Question: which of 13 crystals of three elements has a band gap of 2.672 eV, within 0.200 eV? The band gap is calculated for one candidate at a time with PBEsol in ABINIT. Before these calculations, all structures were relaxed using PBE. Known values of mean atomic mass for all candidates are given in the following table.

```
candidate  structure  mean atomic mass (u)
HfNbC2        P4/mmm                 73.85
TiGa2O5         C2/c                 33.41
InBiN2        P4/mmm                 87.95
Zn3CdS4         P3m1                 54.60
Cs2SnCl6       Fm-3m                 66.36
ScBSe3         I-4m2                 58.54
HfSiO4        I4_1/a                 45.10
Li8HfO6          R-3                 22.00
YAl3N4          P3m1                 28.23
ScHfRu2       P4/mmm                106.40
LaYO3           P3m1                 55.16
GeSnO4         I-4m2                 42.56
SiGeO4        P2_1/c                 27.45
```

Earlier results for crystals of three elements show that those with a higher mean atomic mass mostly have a smaller band gap. This guides the choice of candidates. Run 1: ScBSe3, with 0.000 eV. Next, Li8HfO6, picked for its lower mean atomic mass of 22.00 u because the last value was too low. It returns 5.358 eV. The next choice follows a straight line through the last two results, which reaches the target at a mean atomic mass near 40.32 u. Nearest remaining is GeSnO4 (42.56 u), with 0.930 eV. Linear estimate from the last two results: a mean atomic mass of about 34.47 u. The closest candidate left is TiGa2O5, at 33.41 u, which yields 2.308 eV. From the last two results, a linear estimate calls for a mean atomic mass of roughly 30.99 u. Next is YAl3N4, with 28.23 u, returning 2.234 eV. Against expectation, YAl3N4 lands further from the target. Mean atomic mass alone does not decide the outcome, and the search goes on. Since the result falls short, SiGeO4 is chosen for its lower mean atomic mass of 27.45 u. Result: 2.590 eV. Target of 2.672 eV met. This crystal is the one the search was after.